Crystals of space group P2 screened by band gap

This search looked for a crystal among 9 crystals of space group P2 whose band gap came to 3.27 eV within 0.20 eV, calculating each candidate in turn with PBEsol in GPAW 26.7.0.

Before the search, the formation energy of each candidate was known from earlier calculations. The values were these.

```
candidate    formation energy (eV/atom)
WGePbO6                          −1.641
LuScTaNbO8                       −3.212
SiGeCO6                          −1.690
Hf2TiSi3O12                      −2.953
NbVIn2O8                         −2.162
HfTiTaSi6                        −0.609
Si2GeSnSe8                       −0.298
TaNbIn2O8                        −2.364
Ti4TaSiGe6                       −0.444
```

For crystals of space group P2, earlier results showed that the band gap was mostly smaller where the formation energy was higher. The search made use of this.

The first candidate, Si2GeSnSe8, gave a band gap of 1.18 eV. The result fell short of the target, and WGePbO6, whose formation energy was −1.641 eV/atom, was chosen for its lower formation energy. It gave 3.39 eV. The result matched the target of 3.27 eV within the tolerance, so this crystal was the one sought.